Pressure as a means of setting the volume per atom of AlN (P4_2/mnm)

The aim is to find the pressure at which AlN (P4_2/mnm) has a volume per atom of 10.96 Å³, to within 0.02 Å³. Calculations were carried out with PBEsol in the unnamed plane-wave code. The available settings are limited to -2, -1, 0, 0.3, 0.7, 1.5, 3, 5 and 10 GPa.

The search begins at 1.5 GPa, where the result is 10.81 Å³. The result up to this point is too low. Given that pressure lowers the volume per atom, the setting -1 GPa is taken next, and it gives 10.95 Å³. The result is within the tolerance, so no further runs are needed. The search required two runs in total.